SevenNet-0 calculations in SevenNet 0.13.0, one candidate at a time, are used to find which of 12 crystals that contain platinum reaches a longitudinal speed of sound of 4.632 km/s within 0.050 km/s. From earlier calculations, the candidates have the following mean nearest-neighbour distances:

| candidate | structure | mean nearest-neighbour distance (Å) |
|---|---|---|
| TiPtGe | half-Heusler | 2.5945 |
| HfPtBi | I4mm | 2.8974 |
| PdPtTe2 | P-3m1 | 2.8127 |
| Ti2NiPtGe2 | P-4m2 | 2.4913 |
| AgPt2Ru | P3m1 | 2.7515 |
| CoPt2RuSi4 | Pm | 2.4004 |
| Co2PdPt | C2/m | 2.6230 |
| Ni2PdPtGe4 | Pm | 2.4163 |
| CoPdPt | P3m1 | 2.6144 |
| FeNiPt2 | P4/mmm | 2.6603 |
| Al2CuPt | Cm | 2.5371 |
| NiPtSi | half-Heusler | 2.4029 |

Earlier results for crystals that contain platinum show that a larger mean nearest-neighbour distance mostly goes with a lower longitudinal speed of sound, which guides the choice.

1. For PdPtTe2, the first candidate, the longitudinal speed of sound is 3.321 km/s.
2. The result falls short of the target. Next is NiPtSi, with a smaller mean nearest-neighbour distance of 2.4029 Å, which yields 4.485 km/s.
3. This is too low, so a crystal with a smaller mean nearest-neighbour distance follows: CoPt2RuSi4 (2.4004 Å), giving 4.606 km/s.

This crystal fulfils the requirement, and the search is complete after three runs.